This section asks which biaxial strain in the (001) plane gives ThCu2Sn2 (P4/nmm) an in-plane stress of −1.34 GPa, within 0.20 GPa, and answers it with PBEsol calculations in the unnamed plane-wave code. Calculations can be done at -2, -1, +1 and +2 % and at no other setting.

At +1 %, the first run gives 0.84 GPa. It is known that more stretching needs more tensile stress. With the current value too high, the search continues at −2 %, which yields −2.95 GPa.

A straight line through the last two runs reaches the target at about −0.7 %. The nearest setting available is −1 %, which gives −1.36 GPa. This agrees with −1.34 GPa to within the tolerance, and the search is complete.

The runs discussed so far appear in the table below, in chronological order.

```
strain (%)  in-plane stress (GPa)
1                            0.84
−2                          −2.95
−1                          −1.36
```